# Screening crystals that contain barium for a target band gap

Which of the 14 crystals that contain barium has a band gap of 2.017 eV, to within 0.100 eV? The band gap is calculated for one candidate at a time with MS2 in GPAW. Structural relaxation was carried out separately, using PBE, before the properties were calculated.

For all candidates, the mean atomic mass is available in advance:

```
candidate         structure  mean atomic mass (u)
Ba2TiSnO6             Fm-3m                    54
BaTiO3     cubic perovskite                    47
Ba2TiPbO6            P4/mmm                    63
BaSrSeO              P4/mmm                    80
Ba2CaWO6               I4/m                    59
BaCd2As2              P-3m1                   102
Ba3PbO                Pm-3m                   127
BaS2                   C2/c                    67
Ba2CaTeO6              I4/m                    54
BaCd2Sb2              P-3m1                   121
BaSn                   Cmcm                   128
Ba2TiSnO6              Amm2                    54
BaSe2                  C2/c                    98
BaGa2B2              I4/mmm                    60
```

The search draws on a trend seen in earlier results for crystals that contain barium, where a higher mean atomic mass mostly comes with a smaller band gap. The calculation for Ba3PbO, the first candidate, yields a band gap of 0.000 eV. As the value falls short of the target, a crystal with a lower mean atomic mass is chosen next. This is BaSrSeO, at 80 u, and the result is 1.969 eV. The value is close enough to 2.017 eV, so this is the crystal required.